## A screen of films with (100) faces for a chosen ionisation energy

The task was to find a crystal with an ionisation energy of 5.60 eV, within 0.20 eV, among 14 films with (100) faces. Calculations used r2SCAN in the unnamed code, one crystal after another. We started from earlier results. The table gives the mean nearest-neighbour distance for each candidate.

```
candidate,crystal structure,film,mean nearest-neighbour distance (Å)
Sr2Ca2Bi2O(100),Imm2,4.8 Å,2.695
WO3(100),P4/ncc,10.5 Å,1.776
NbGaO4(100),I-4m2,5.7 Å,1.883
Lu4S5O(100),C2,4.9 Å,2.453
Sr2Ca2BiSbO(100),I4mm,4.8 Å,2.704
Ba2ZrO4(100),I4/mmm,8.3 Å,2.225
HfSnO4(100),Cmmm,6.8 Å,1.996
BiVO4(100),I4_1/amd,7.3 Å,1.789
Mg2SbN3(100),Cmc2_1,15.4 Å,1.997
Ba2CdAs2(100),Cmc2_1,4.6 Å,2.828
Ag3AsS4(100),Pmn2_1,15.5 Å,2.306
BaY2NiO5(100),Immm,5.6 Å,2.169
Sr2TiSnO6(100),I4/m,8.5 Å,2.038
SiGeO4(100),Cmmm,12.3 Å,1.763
```

We relied on a trend seen in films with (100) faces. Where the mean nearest-neighbour distance was larger, the ionisation energy was mostly lower. The next candidate was picked on that basis.

The search began with NbGaO4(100), which gave 6.74 eV. The result was above the target. We chose Sr2TiSnO6(100), whose mean nearest-neighbour distance was larger at 2.038 Å. It gave 6.45 eV. From the last two results, a straight line pointed to a mean nearest-neighbour distance near 2.492 Å. We took Lu4S5O(100), whose mean nearest-neighbour distance was 2.453 Å. It gave 5.59 eV. This crystal met the target of 5.60 eV. The search ended.